At which pressure does the mean nearest-neighbour distance of MgZn3O4 (Pmm2) reach 1.98 Å, within 0.01 Å? Calculations with PBEsol in VASP 6.6.1 answer this. Only the settings 0, 5, 10 and 20 GPa are available for a run, and the search stays within them.

At 5 GPa, the first calculation yields 1.95 Å.

At this point the value is too low. The next run uses 0 GPa, because pressure usually brings the atoms closer together, and it gives 1.97 Å. The search ends here, since the result matches 1.98 Å within the tolerance.